On the pressure at which ScGa3N4 (P-6m2) attains a set lattice parameter c

Sought: the pressure at which the lattice parameter c of ScGa3N4 (P-6m2) reaches 8.831 Å, within 0.006 Å. This is answered by calculations with LDA in SIESTA. Calculations are possible at 0, 1.5, 3, 4.5 and 6 GPa and at no other setting.

The search begins at 3 GPa, which gives 8.848 Å. So far the result is too high. It is known that pressure usually shortens the lattice parameters. The next setting was therefore 4.5 GPa, which gave 8.820 Å. 3 GPa and 4.5 GPa are neighbouring settings. The target of 8.831 Å lies between their results, but neither is within the tolerance. The closest is 4.5 GPa, with 8.820 Å. Linear interpolation between the two results puts the target at about 3.9 GPa.